## Locating a target minimum direct gap among crystals of 5 elements

One candidate at a time, the minimum direct gap of 12 crystals of 5 elements is calculated with PBEsol in VASP until one lies within 0.10 eV of 6.20 eV.

For each candidate, the mean nearest-neighbour distance is already known from earlier calculations:

```
candidate      structure  mean nearest-neighbour distance (Å)
NaHfTiBiO6         F-43m                                 2.11
LiTaNbHO6             R3                                 1.76
Mg3Zn2CdSe3S3       P31m                                 2.41
SrCaTaGaO6           I-4                                 2.08
BaSrZrTiO6          Pmmm                                 2.16
ZrHfSiGeO8          Imm2                                 1.87
KBe2BO3F2           R-3c                                 1.60
CsRbIn2BrCl5        Imm2                                 2.80
Al8Ga2Sb5AsP4         C2                                 2.48
BaNaTiNbO6         F-43m                                 2.14
Na2InH4BrO4       P4/nmm                                 1.43
BaSrHfTiO6          Pmm2                                 2.11
```

In earlier results for crystals of 5 elements, the minimum direct gap is mostly smaller where the mean nearest-neighbour distance is larger. This is used to choose the next candidate. The search opens with Al8Ga2Sb5AsP4, which gives 0.67 eV. Since the result is below the target, the next candidate has a smaller mean nearest-neighbour distance. The choice is KBe2BO3F2 (1.60 Å), which gives 6.16 eV. Here the search stops, since this crystal meets the target within the tolerance.